Exercise: at which share of P replaced by As does the formation energy of In4SbP3 (P-43m) reach -0.393 eV/atom, within 0.001 eV/atom? We answer this with calculations using LAK in VASP 6.6.1. The runs can be done at 0, 33.3, 66.7 and 100 %. No other settings are possible.

Start with 0 %. The calculation returns -0.382 eV/atom. Step 2. The value from the first run is too high. That run used an end setting, so all remaining settings lie on one side of it. We take 66.7 % next. The result is -0.393 eV/atom. The target of -0.393 eV/atom is reached within the tolerance. The search ends after two runs.